To find the pressure that brings the change in volume per atom of K2GeSnCl6 (P4/mmm) to -17.941 % within 0.600 %, a series of PBEsol calculations was run in VASP 6.6.1. Calculations are, however, available only at 2, 4, 6 and 8 GPa, so the answer must be drawn from these settings alone.

The calculation at 2 GPa returns -6.241 %. At the extreme setting tried first, the value came out too high. This leaves only the settings on one side of it, and of these 6 GPa is the next to be tried, yielding -14.677 %. A straight line through the last two runs reaches the target at about 7.5 GPa. The nearest available setting is 8 GPa, which gives -17.767 %. The result lies within the tolerance, so no further runs are needed.